This search looks for the biaxial strain in the (0001) plane that gives GaInSeS (P3m1) a strain normal to the plane of 0.9 %, within 0.2 %. Each run is a calculation with PBE+D3(BJ) in GPAW 26.7.0. The calculations could be run only at -3, -1.5, +1.5 and +3 %.

A first run at −3 % returns 2.0 %.
The value stands too high at this point. Because a crystal that is stretched in a plane usually gets thinner across it, the right move is clear. The search goes to −1.5 %. There it finds 1.0 %.
The value falls within the tolerance. With two runs, the search is complete.